Among 13 crystals of space group P-43m that contain phosphorus, the one sought has a lattice parameter a of 5.72 Å, allowing 0.04 Å. Its lattice parameter a is obtained candidate by candidate with PBE in the unnamed code. Below, the candidates appear with their mean atomic mass, which is known in advance.

```
candidate   mean atomic mass (u)
Mg3As2P4                      39
In4PN3                        67
Y3ZnTlP4                      73
In4As3P                       89
Zn3As2P4                      52
Cd3Sb2P4                      78
Zn4Cu4AsP3                    57
AlIn3P4                       62
Al3BP4                        27
Ga3InP4                       56
Mg4Cu4AsP3                    43
Ga4P3N                        48
Cu4Sn4AsP3                    75
```

In earlier results for crystals of space group P-43m that contain phosphorus, crystals whose mean atomic mass is higher mostly had a larger lattice parameter a. The search follows this rule within the family.

1. Starting with Cu4Sn4AsP3 gives 6.35 Å.
2. Too high a value calls for a lower mean atomic mass. The candidate Ga4P3N, with 48 u, is calculated next and gives 5.27 Å.
3. From a linear estimate the target lies near a mean atomic mass of 59 u. Among the candidates left, Zn4Cu4AsP3 at 57 u is closest. It returns 5.74 Å.

This crystal matches the target of 5.72 Å and is the one that was looked for. The search ends after three runs.